Question: which of 14 crystals that contain titanium has a mean nearest-neighbour distance of 2.5433 Å, within 0.0200 Å? The mean nearest-neighbour distance is calculated with PBE in SIESTA, one candidate at a time.

For every candidate, the mean atomic mass is already known. It is listed below.

```
candidate                  mean atomic mass (u)
TiPd (CsCl type)                          77.14
CaTiCl5 (C2/c)                            37.88
TiNbVN3 (Imm2)                            38.96
Ti2Pt2SiGe (P-4m2)                        97.77
ZrTiGe2O6 (Fm-3m)                         38.03
Ba2TiRuO6 (Amm2)                          51.96
TiWSi4 (C2/m)                             57.34
ZrTi2TaSi4 (Pmmm)                         60.03
ZrTiV2Si8 (C222)                          38.80
TiTa2CrO8 (Imm2)                          49.15
Ba2TiRuO6 (Fm-3m)                         51.96
ZrTi3Si4 (Pmmm)                           43.40
CaTiO3 (cubic perovskite)                 27.19
Ti4Nb2CN (P-3m1)                          50.41
```

For crystals that contain titanium, mean atomic mass and mean nearest-neighbour distance mostly rise together: a higher mean atomic mass, a larger mean nearest-neighbour distance. This guides which candidate comes next.

Run 1 is TiPd. Its mean nearest-neighbour distance comes out as 2.7479 Å.

This is too high. The next candidate is TiWSi4, whose mean atomic mass is lower, at 57.34 u. It gives 2.6427 Å.

Linear estimate: a mean atomic mass of about 38.63 u. Nearest remaining candidate: ZrTiV2Si8, with 38.80 u. Result: 2.5321 Å.

This is the one that was looked for, with the target of 2.5433 Å met.